### Finding a crystal with a given band gap among crystals of three elements

The task: among 11 crystals of three elements, find one with a band gap of 1.963 eV, give or take 0.200 eV. Each candidate is calculated separately with HSE06, using the unnamed code. Before these calculations, the crystal structures had been relaxed with PBEsol. The candidates and their known mean atomic mass are as follows.

```
candidate     structure  mean atomic mass (u)
ZrMoO5               Pm                    38
ZrHfO4             Pnc2                    56
LuNiSb     half-Heusler                   118
YTaO4             P-4m2                    56
Sc3GaP4              Cm                    41
TlAuS2         P6_3/mmc                   116
ScGaO3              R3c                    33
Ti3Cu2Mo         P4/mmm                    61
Hf3VN4            Pm-3m                    80
HfNiSi     half-Heusler                    88
MnAg2N2           P-3m1                    60
```

To choose the next candidate, we use a trend from earlier results for crystals of three elements: where the mean atomic mass is higher, the band gap is mostly smaller.

1. Starting with HfNiSi, we get 0.912 eV.
2. Since the result is too low, Ti3Cu2Mo comes next. Its mean atomic mass of 61 u is lower. The calculation gives 0.000 eV.
3. Contrary to what we expected, Ti3Cu2Mo is further from the target. Clearly, more than the mean atomic mass matters. Since the result is too low, ZrMoO5 comes next. Its mean atomic mass of 38 u is lower. The calculation gives 1.861 eV.

That matches the target of 1.963 eV, so the search ends with this crystal.